Question: what biaxial strain in the (001) plane gives SrTiO3 (P4mm) a mean nearest-neighbour distance of 2.077 Å, within 0.003 Å? Runs at several settings with PBEsol in Quantum ESPRESSO answer it. The available settings are -0.8, 0, +0.8 and +1.6 %. Runs at other values are not possible.

The first run, at −0.8 %, gives 2.058 Å.

The value so far is too low. Since stretching a crystal usually moves its atoms apart, the next setting should lie on the side that corrects this, so the next run uses +0.8 %. It gives 2.097 Å.

A linear estimate through the two latest runs points to about −0.02 %. Taking the nearest setting, 0 %, we obtain 2.075 Å.

Since this lies within the tolerance, the setting is accepted and the search ends.